Task: find the biaxial strain in the (001) plane at which TiSnPb2O6 (Pmm2) has an effective electron mass of 0.607 mₑ (tolerance 0.004 mₑ). Calculations are run with PBEsol in VASP 6.6.1. Calculations can be carried out at -1.5, -0.75, 0, +0.75 and +1.5 % and at no other settings.

The search begins at 0 %, which gives 0.595 mₑ. The value is below the target. A second run at -1.5 % is made to find the direction and gives 0.639 mₑ. The linear estimate is about -0.41 %. Nearest setting: -0.75 %. Result: 0.616 mₑ. The results for the neighbouring settings -0.75 % and 0 % enclose the target of 0.607 mₑ, but neither lies within the tolerance, so no suitable setting was found. The nearer of the two is -0.75 %, which gave 0.616 mₑ. Interpolating linearly, the target is reached at about -0.43 %.